The task is to identify which of 10 crystals that contain carbon reaches a shear modulus of 191.3 GPa within 8.0 GPa. Calculations with PBEsol in VASP treat one candidate at a time. The volume per atom of the candidates, as obtained in earlier calculations, is summarised in the following table.

```
candidate	structure	volume per atom (Å³)
LiC	I4_1/acd	11.49
Ti3CN2	P-3m1	9.50
MgScHC	P4/mmm	11.46
AlCo3C	Pm-3m	9.96
ZrTa2C3	Immm	11.47
Sr2SiCN4	C2/m	17.68
Ta3AlC	Pm-3m	15.39
Mg2HgC3N6	C2/m	11.79
GeSn5C6	P31m	15.17
Ta2WCN2	P3m1	10.58
```

For crystals that contain carbon, earlier results indicate that the volume per atom and the shear modulus mostly move in opposite directions: a larger volume per atom tends to accompany a smaller value of shear modulus. The choice of candidates follows this. For MgScHC, the first candidate, the calculation gives 97.0 GPa. To raise the value, the next candidate is Ti3CN2, with a smaller volume per atom of 9.50 Å³. Its result is 205.3 GPa. A straight line through the previous two results reaches the target at a volume per atom of about 9.75 Å³. Calculating AlCo3C, the closest remaining candidate at 9.96 Å³, gives 127.2 GPa. No untried candidate has a volume per atom between 9.50 Å³ and 9.96 Å³, which is the range that the guiding rule and the results so far indicate for the wanted crystal. The search therefore stops at this point. Its closest result was the value of 205.3 GPa for Ti3CN2.